Which of the crystals that contain magnesium has the wanted band gap

Which of 11 crystals that contain magnesium has a band gap of 0.98 eV, within 0.10 eV? We calculate the band gap one candidate at a time with WC in FLEUR MaX-R8.1. The structures were relaxed beforehand with PBEsol.

The table lists the known mean atomic mass of every candidate.

\begin{tabular}{lr}
\hline
candidate & mean atomic mass (u) \\
\hline
Mg5Au (R32) & 53 \\
Mg3As2 (P-3m1) & 45 \\
RbMgH3 (cubic perovskite) & 23 \\
MgO (wurtzite) & 20 \\
Y2MgGeO6 (P4/mmm) & 37 \\
MgHgS2 (R3m) & 72 \\
MgBi2 (Cmcm) & 147 \\
Mg3HgSe4 (P-43m) & 74 \\
MgZnTe2 (R3m) & 86 \\
MgGeN2 (R3m) & 31 \\
MgAg (R-3m) & 66 \\
\hline
\end{tabular}

We use a trend from earlier results for crystals that contain magnesium: where the mean atomic mass is higher, the band gap is mostly smaller.

We calculate RbMgH3 first and get 2.18 eV.

Since the result is too high, the next candidate has a higher mean atomic mass: MgAg, at 66 u, giving 0.00 eV.

Fitting a straight line to the last two results points to about 47 u in mean atomic mass. Among those left, Mg3As2 is nearest with 45 u. Its result is 0.91 eV.

This crystal fits, and the search is done after three runs.